Here we search 13 crystals that contain selenium for a density of 6.34 g/cm³, to within 0.08 g/cm³. Each candidate is calculated in turn with PBEsol, using VASP.

The table below gives the known mean atomic mass of each candidate.

| candidate | structure | mean atomic mass (u) |
|---|---|---|
| HfSn3Se8 | I-42m | 97.20 |
| Mg2GaAgSe4 | Pmn2_1 | 67.76 |
| GeSnSe2 | Cm | 87.32 |
| ZnCd5Se3S3 | P3m1 | 80.04 |
| GaAuTeSe | P3m1 | 118.32 |
| ZnIn2Se4 | Aem2 | 87.27 |
| ZnCdSeS | Pmc2_1 | 72.21 |
| CoNiSe3 | R-3 | 70.91 |
| Zn3Hg2Se3S2 | R3m | 89.84 |
| Hg5TeSe2S2 | R3m | 135.26 |
| GePbSeS | R3m | 97.72 |
| YBiTeSe | R3m | 126.11 |
| BiSb3Te4Se2 | Imm2 | 124.26 |

For crystals that contain selenium, earlier data suggest the mean atomic mass and the density mostly rise together: a higher mean atomic mass usually means a higher density. This steers the search. Candidate one is GePbSeS, and it gives 6.86 g/cm³. The result is above the target. Moving to a lower mean atomic mass, we try ZnIn2Se4 (87.27 u), which gives 5.47 g/cm³. By a straight line through the two latest points, the target corresponds to a mean atomic mass of about 93.81 u. We pick HfSn3Se8, at 97.20 u, and get 6.47 g/cm³. Using a linear estimate, a mean atomic mass of about 95.91 u should hit the target. The best match left is Zn3Hg2Se3S2, with 89.84 u, and its result is 6.33 g/cm³. This crystal meets the target, so the search is done.